Biaxial strain in the plane normal to [001] needed for a given volume per atom in EuO (rock salt)

At what biaxial strain in the plane normal to [001] is the volume per atom of EuO (rock salt) equal to 14.35 Å³, within 0.01 Å³? PBEsol calculations in the unnamed code give the answer. Runs are possible only at the following settings: -4.11, -4, 0, +0.83 and +1.85 %.

A run at -4.11 % yields 14.31 Å³.

-4 % comes next, because stretching a crystal usually gives it more volume and the value so far is too low. It gives 14.34 Å³.

This meets the target of 14.35 Å³ within the tolerance, and the search ends after two runs.